**On the biaxial strain in the (0001) plane at which SiC (P6_3mc) attains a prescribed maximum zone-centre phonon frequency without LO shift**

For SiC (P6_3mc), the aim is a maximum zone-centre phonon frequency without LO shift of 1107.1 cm⁻¹, within 3.0 cm⁻¹, and the quantity to be varied is the biaxial strain in the (0001) plane. The calculations were carried out at the Tersoff level in LAMMPS. Calculations are, however, available only at -1, 0, +1 and +2 %, so the answer must be drawn from these settings alone.

A first calculation at -1 % produces 1131.0 cm⁻¹. +1 % is taken next, because the first run, made at the outermost setting, returned a value that was too high and so left only one direction open. The value at +1 % is 1092.3 cm⁻¹. A straight line through the last two runs reaches the target at about +0.2 %. The nearest available setting is 0 %, which gives 1107.4 cm⁻¹. This falls within the tolerance, and the search concludes after three runs.